This memo describes a search for the share of Si replaced by Ge at which HfSiO4 (F-43m) has a lattice parameter a of 8.317 Å, with a tolerance of 0.010 Å. The calculations use PBE in VASP. Only the following settings can be evaluated: 0, 25, 50, 75 and 100 %.

The first run, at 100 %, gives 8.510 Å. With the first run at the limit of the range giving too high a value, the remaining settings all lie on one side of it. Of these, 75 % is taken next. The result is 8.443 Å. Drawing a straight line through the two most recent results gives an estimate of about 28 %. At 25 %, the nearest setting available, the value is 8.310 Å. This satisfies the tolerance, and the search is concluded.